### ZnAl2Se4 (I-42m): search over biaxial strain in the (110) plane for a target maximum zone-centre phonon frequency without LO shift

Question for this entry: at which biaxial strain in the (110) plane does the maximum zone-centre phonon frequency without LO shift of ZnAl2Se4 (I-42m) come to 415.37 cm⁻¹ (within 0.60 cm⁻¹)? I answer it with HSE06 runs in the unnamed code. Runs are possible at -2, -1, 0, +1 and +2 % and at no other setting.

The first run, at -2 %, gives 418.75 cm⁻¹. My starting point was already at the end of the range, and the result there was too high. That leaves only one direction to go, so the next run was -1 %, which gave 415.63 cm⁻¹. This is within tolerance, so the search ends after two runs.